This search looks for the pressure that gives InNi2Sb (P2_1) a density of 9.98 g/cm³, within 0.05 g/cm³. All runs use PBEsol in VASP 6.6.1. Only a fixed set of settings is available for runs, namely 0, 3, 6, 9 and 12 GPa.

The first result, at 0 GPa, is 9.11 g/cm³.

Running 3 GPa next gives 9.43 g/cm³. The choice of side comes from the fact that pressure raises the density, and the value before it was too low.

Drawing a straight line through the last two results puts the target near 8.2 GPa. We run the closest setting, 9 GPa, and get 9.83 g/cm³.

From a straight line through the last two points, the target should be at roughly 11.3 GPa. At 12 GPa, the nearest setting, we get 10.01 g/cm³.

That lands within the tolerance, so we are done after four runs.